Target: a density of 6.69 g/cm³ for V2CoSe4 (C2/m), within 0.01 g/cm³. Calculations with r2SCAN in VASP search over strain along [100] under uniaxial stress. Runs can be made at -1, 0, +1 and +2 % and at no other settings.

The first run, at 0 %, gives 6.73 g/cm³. It is known that stretching a crystal usually lowers its density. With the current value too high, the next setting is +1 %, giving 6.69 g/cm³. This is within tolerance of the target, 6.69 g/cm³, and the search ends after two runs.